# Which of the crystals of space group P-43m has the wanted lattice parameter a

Which of 12 crystals of space group P-43m has a lattice parameter a of 6.20 Å, within 0.03 Å? We calculate the lattice parameter a for one candidate at a time with r2SCAN+D3(BJ)-ATM in the unnamed plane-wave code.

For guidance we use the mean atomic mass, which is known for all candidates:

```
candidate  mean atomic mass (u)
TaCu3S4                    62.5
NbCu3S4                    51.5
Zn3BeS4                    41.7
Hg4Te3Se                  158.0
MgCd3Se4                   84.7
Mg3CdSe4                   62.7
In4SbN3                    77.9
Zn3CdS4                    54.6
VCu3S4                     46.2
AlIn3P4                    61.9
NbCu3Se4                   74.9
In4SbAs3                  100.7
```

For crystals of space group P-43m, earlier results link a higher mean atomic mass to a larger lattice parameter a in most cases. The choice of candidates follows this rule. The search begins with Zn3BeS4, which gives 5.24 Å. We need a higher value and therefore a higher mean atomic mass. The next candidate, In4SbAs3 (100.7 u), yields 6.20 Å. The result matches the target of 6.20 Å, so this is the crystal sought. The search ends after two runs.